**Selecting among crystals of space group P-6m2 that contain chlorine by their density**

Our target is a density of 4.138 g/cm³, within 0.200 g/cm³, among 9 crystals of space group P-6m2 that contain chlorine. Candidates are calculated one at a time with PBE in VASP 6.6.1. Below, the candidates are listed together with their known mean atomic mass.

| candidate | mean atomic mass (u) |
|---|---|
| AuBCl | 81.08 |
| LiCl | 21.20 |
| PtICl | 119.14 |
| RbAl4Cl | 38.14 |
| Zr2Br3Cl | 76.27 |
| W2Cl3 | 94.81 |
| SnBr4Cl | 78.96 |
| CdCoCl4 | 52.19 |
| ZrCl5 | 44.75 |

Among crystals of space group P-6m2 that contain chlorine, a higher mean atomic mass has mostly gone together with a higher density in earlier results. This trend guides which candidate we try next.

For AuBCl, the first candidate, we obtain 7.236 g/cm³.

The result exceeds the target, which points to a lower mean atomic mass. We therefore take RbAl4Cl (38.14 u) and obtain 2.597 g/cm³.

The last two results, joined by a straight line, suggest a mean atomic mass of about 52.40 u. Among the remaining crystals, CdCoCl4 with 52.19 u is closest. Its result is 3.607 g/cm³.

The value lies below the target, so we move to Zr2Br3Cl, whose higher mean atomic mass of 76.27 u should help. It gives 4.546 g/cm³.

Our results, together with the rule that guided the search, narrow the mean atomic mass of the wanted crystal to a window from 52.19 u to 76.27 u. No untried candidate lies in that window, so the search ends here after four runs. The closest result was 4.546 g/cm³ for Zr2Br3Cl.